At which share of Sn replaced by Ga does SiSn (Cm) attain a lattice parameter c of 7.1175 Å, to within 0.0060 Å? This was determined from LDA calculations performed with CP2K 2026.2. Calculations are available only at the following settings: 0, 6.25, 12.5 and 25 %.

We began at 0 %, which yields 7.2235 Å. A value above the target at the limiting setting restricted the search to the settings on the opposite side. Accordingly, 6.25 % was chosen for the second run, and it gave 7.2009 Å. From a linear estimate based on the last two runs, the target should be reached near 29.3 %. The run at 25 %, the nearest available setting, gives 7.1134 Å. The result is within the tolerance, so no further runs were required.